Matching a wanted formation energy within crystals of space group Cm that contain chlorine

Target: a formation energy of -2.2263 eV/atom within 0.0500 eV/atom, among 10 crystals of space group Cm that contain chlorine. Each candidate is calculated in turn with r2SCAN in VASP 6.6.1.

The table gives the mean atomic mass, already known, for every candidate.

```
candidate	mean atomic mass (u)
Cs3Mg3BrCl8	56
CsGeBr2Cl	80
Cs3P2Br7Cl2	78
Rb2Au2I5Cl	123
Cs4Bi3Cl3	126
K2BrCl	48
Ca2Fe2BrClO4	37
Cs4Bi2AsCl3	113
BaMgCl2F2	45
In4BrCl3	81
```

The choice is guided by earlier results for crystals of space group Cm that contain chlorine: where the mean atomic mass is higher, the formation energy is mostly higher as well.

The first candidate is Cs4Bi3Cl3, with a formation energy of -1.2010 eV/atom. This is too high, so a crystal with a lower mean atomic mass comes next: In4BrCl3, with 81 u. It gives -0.9308 eV/atom. With In4BrCl3, the result moves away from the target despite its mean atomic mass. The search proceeds. Since the value is too high, the search moves to a lower mean atomic mass: Ca2Fe2BrClO4 (37 u), giving -2.2730 eV/atom. This crystal meets the target -2.2263 eV/atom within the tolerance and ends the search after three runs.